### Strain along [110] under uniaxial stress and the transverse strain of SiC (zinc blende)

At which strain along [110] under uniaxial stress does SiC (zinc blende) reach a transverse strain of 0.22 %, to within 0.03 %? This is settled by PBEsol calculations run in Quantum ESPRESSO. Runs can be done at -2, -1, +1 and +2 % only.

Starting point −2 % yields 0.31 %. Result too high at this point. It is known that a crystal that is stretched in one direction usually shrinks across it. Following that, −1 % was tried and gave 0.15 %. Closing this search with no hit. Best result is 0.15 % from −1 %. The target, 0.22 %, falls between the results for the adjacent settings −2 % and −1 %, and a straight line between them would reach it near −1.4 %.